# Which of the crystals of four elements has the wanted maximum zone-centre phonon frequency without LO shift

We want a crystal with a maximum zone-centre phonon frequency without LO shift of 632.3 cm⁻¹, to within 20.0 cm⁻¹, from a list of 11 crystals of four elements. The calculations, with PBE in VASP, go one candidate at a time. For each of the candidates, the bulk modulus is known from previous calculations:

```
candidate    structure  bulk modulus (GPa)
Al3Ga2AsP4         R3m               77.21
ScGaIn2O6        P-6m2              158.21
LuSc2AlO6           R3              176.91
GaIn3Bi2As2      P-4m2               39.50
Cs2NaInF6        Fm-3m               32.36
GaBPN             P3m1              155.05
CdMoSnO6          P312              102.88
Al2Ga2Sb3As        R3m               50.04
Ga4SbAsP2           Pm               61.29
Y2Pt2BiSb          R3m               92.91
Cs2Mg2BiSb        P4mm               14.79
```

In earlier results for crystals of four elements, the bulk modulus and the maximum zone-centre phonon frequency without LO shift have mostly risen together, so that a higher bulk modulus meant a higher maximum zone-centre phonon frequency without LO shift. The search follows this trend.

For Cs2Mg2BiSb, tried first, the maximum zone-centre phonon frequency without LO shift is 237.8 cm⁻¹. To bring the value up toward the target, we take Y2Pt2BiSb, with a higher bulk modulus of 92.91 GPa. Its result is 183.8 cm⁻¹. The rule of thumb does not hold for Y2Pt2BiSb, whose result moved away from the target. Other things besides the bulk modulus matter, so the search continues. Since the value falls short, the search moves to LuSc2AlO6, whose bulk modulus of 176.91 GPa is higher. It gives 631.8 cm⁻¹. That result lies within the tolerance, which makes this crystal the one being sought. The search ends after three runs.